Which of the crystals of four elements comes closest to a target bulk modulus

To find a crystal among 10 crystals of four elements with a bulk modulus of 40.05 GPa (within 2.00 GPa), I calculated candidates one at a time using PET-MAD-S 1.6 in UPET.

Earlier calculations give the volume per atom of every candidate, listed below.

| candidate | structure | volume per atom (Å³) |
|---|---|---|
| InCuSeS | R3m | 22.647 |
| Mg2Cd3Te3Se2 | Cm | 31.555 |
| Al3GaB2N6 | P31m | 8.898 |
| SnPb5TeSe5 | P3m1 | 30.164 |
| Sc2PBrCl2 | P4/mmm | 23.963 |
| KYCdN2 | P-4m2 | 22.605 |
| K2Pb2SbP | P3m1 | 34.491 |
| InCuAsCl | I2_12_12_1 | 24.423 |
| AlGaInSb3 | I4mm | 26.922 |
| YMgScOs | F-43m | 20.381 |

To pick the next candidate, it helps that earlier results for crystals of four elements show the bulk modulus mostly falling as the volume per atom rises: a larger volume per atom tends to mean a lower bulk modulus.

First up is InCuAsCl, which gives 44.05 GPa.

Too high. Moving to a larger volume per atom, the next candidate is AlGaInSb3 at 26.922 Å³, giving 53.38 GPa.

Here AlGaInSb3 breaks the rule of thumb, moving away from the target, so more than volume per atom matters. Since the result is above the target, I picked SnPb5TeSe5, with a larger volume per atom of 30.164 Å³, and got 45.75 GPa.

Drawing a straight line through the last two points, the target sits near a volume per atom of 32.586 Å³. The closest remaining candidate is Mg2Cd3Te3Se2 at 31.555 Å³, which gives 40.92 GPa.

Close enough: this is the crystal that was wanted.